### Finding the share of Ni replaced by Pt at which YNiSb (half-Heusler) attains a chosen volume per atom

I sought the share of Ni replaced by Pt at which the volume per atom of YNiSb (half-Heusler) reaches 24.21 Å³ within 0.10 Å³, using SevenNet-l3i5 calculations in SevenNet. Calculations can be carried out only at the following settings: 0, 25, 50, 75 and 100 %.

The first run, at 25 %, gave 22.14 Å³.
With the result below the target and no direction yet known, I tried 75 % next, which gave 23.57 Å³.
The last two runs, joined by a straight line, point to about 97 %. At 100 %, the closest available setting, I obtained 24.23 Å³.
This lies within the tolerance around the target of 24.21 Å³, so I ended the search after three runs.

The runs discussed so far are summarised below, in the order in which I made them.

```
share replaced (%)  volume per atom (Å³)
25                                 22.14
75                                 23.57
100                                24.23
```